Which of the crystals that contain hafnium has the wanted minimum optical phonon frequency?

The task is to find, among 15 crystals that contain hafnium, one with a minimum optical phonon frequency of 176 cm⁻¹, within 9 cm⁻¹. Candidates are calculated one after another with r2SCAN in GPAW. The following table lists the candidates together with their known mean atomic mass.

```
candidate     structure  mean atomic mass (u)
ZrHf            WC type                134.86
HfCu2P2           P-3m1                 73.51
ZrHfC2           P4/mmm                 73.43
HfCrFe2          P4/mmm                 85.54
HfS             WC type                105.28
Hf2Cd            I4/mmm                156.46
HfPt               Cmcm                186.79
HfNiSi     half-Heusler                 88.42
HfSe            WC type                128.73
MgHf               R-3m                101.40
HfBe2            P6/mmm                 65.50
HfCoBi     half-Heusler                148.80
HfAu2            I4/mmm                190.81
ZrHfSi2          P4/mmm                 81.47
HfPtSi     half-Heusler                133.89
```

We can use a trend from earlier results for crystals that contain hafnium: those with a higher mean atomic mass mostly show a lower minimum optical phonon frequency.

ZrHfSi2 is the first candidate. Its result is 100 cm⁻¹. The result lies below the target, so we pick HfBe2, whose mean atomic mass of 65.50 u is lower. Its result is 375 cm⁻¹. From a straight line through the two most recent results, the target corresponds to a mean atomic mass of about 77.06 u. The closest remaining crystal is HfCu2P2 (73.51 u), with a result of 109 cm⁻¹. A linear estimate from the last two results places the target near a mean atomic mass of 71.49 u. The nearest remaining candidate is ZrHfC2 (73.43 u), which yields 180 cm⁻¹. This matches the target of 176 cm⁻¹ within the tolerance, so this crystal is the one we were looking for, found after four runs.